# Screening of crystals of space group I-42d that contain tellurium for a given band gap

This report covers a search among 12 crystals of space group I-42d that contain tellurium for a band gap of 1.51 eV within 0.06 eV. Each candidate is calculated separately with PBEsol in the unnamed code.

Starting point: formation energy per candidate, from earlier calculations.

| candidate | formation energy (eV/atom) |
|---|---|
| LiInTe2 | -0.579 |
| GaAgTe2 | -0.226 |
| MgZnTe2 | -0.600 |
| Sc2SnTe | -0.327 |
| MgHgTe2 | -0.473 |
| Sc2GeTe | -0.471 |
| Tl2GeTe | 0.109 |
| In2SnTe | -0.097 |
| AlAgTe2 | -0.296 |
| MgCdTe2 | -0.601 |
| In2GeTe | -0.103 |
| TlCuTe2 | -0.075 |

Earlier results for crystals of space group I-42d that contain tellurium show that those with a higher formation energy mostly have a smaller band gap. This guides the choice of candidates.

Run 1: In2GeTe, 0.00 eV.

Below target. The next candidate, MgCdTe2, has a lower formation energy of -0.601 eV/atom and returns 1.50 eV.

This is the crystal that was looked for, and the search ends.